Which of 10 crystals that contain lead has a minimum direct gap of 3.47 eV, within 0.10 eV? The candidates were calculated one at a time with HSE06 in PySCF to answer this. The geometries were taken from an earlier relaxation with PBEsol. For every candidate, the table below gives the mean atomic mass, which was known beforehand.

| candidate | mean atomic mass (u) |
|---|---|
| PbTiO3 (R3m) | 60.61 |
| Cd3PbTe4 (Amm2) | 131.85 |
| Cd3PbS4 (Amm2) | 84.08 |
| SnPbTeSe (R3m) | 133.12 |
| PbSe (rock salt) | 143.09 |
| Cd3PbSe4 (Amm2) | 107.54 |
| Pb3Se2S (P-3m1) | 135.27 |
| PbTiO3 (Amm2) | 60.61 |
| Pb4TeSe2S (C2/m) | 143.30 |
| K2GePbO4 (C2) | 52.75 |

Earlier results for crystals that contain lead show that those with a higher mean atomic mass mostly have a smaller minimum direct gap, and this guided the choice of candidates.

For Cd3PbTe4, the first candidate, the calculated minimum direct gap is 1.54 eV. The value is too low, which points to a crystal with a lower mean atomic mass, and Cd3PbS4, whose mean atomic mass is 84.08 u, yields 2.38 eV. As the result falls short of the target, K2GePbO4, with a lower mean atomic mass of 52.75 u, is calculated next and gives 4.10 eV. Being too high, the result leads to PbTiO3 (R3m), a candidate with a higher mean atomic mass of 60.61 u. Its calculation gives 3.40 eV. This is the crystal that was sought, and the search ends here.